In this example, the question is which of 11 crystals that contain aluminium has a transverse speed of sound of 3.82 km/s, within 0.06 km/s. We calculate the transverse speed of sound for one candidate at a time, using SevenNet-l3i5 in SevenNet 0.13.0.

The mean atomic mass of each candidate is already known, as listed in the table below.

```
candidate            structure  mean atomic mass (u)
Al2GaInS6                   R3                    43
Al4CuAg                 P4/mmm                    47
Al2In4As3P3               P3m1                    69
Al2GaInCu4O8              C2/m                    39
LaAlO3        cubic perovskite                    43
Al4P3N                   P-43m                    27
La2YAl3O9                P-3m1                    39
LaAl2BiO6               P4/mmm                    50
Al2Ga4As3P3               P3m1                    54
ScAlIn2O6                   R3                    40
Lu6AlGaO12                 R-3                    67
```

Here a trend helps: among crystals that contain aluminium, a higher mean atomic mass mostly goes with a lower transverse speed of sound, according to earlier results. This guides which candidate to try next.

The first candidate is ScAlIn2O6, and its transverse speed of sound comes out as 3.61 km/s. That falls short, so the next candidate is Al2GaInCu4O8, with a lower mean atomic mass of 39 u. Its result is 3.21 km/s. This time the rule of thumb did not hold: Al2GaInCu4O8 took us further from the target. Clearly the mean atomic mass is not the only factor, so we go on. Because the result is too low, we choose Al4P3N, whose mean atomic mass of 27 u is lower. Its result is 3.77 km/s. Here we have found the crystal we wanted, after three runs.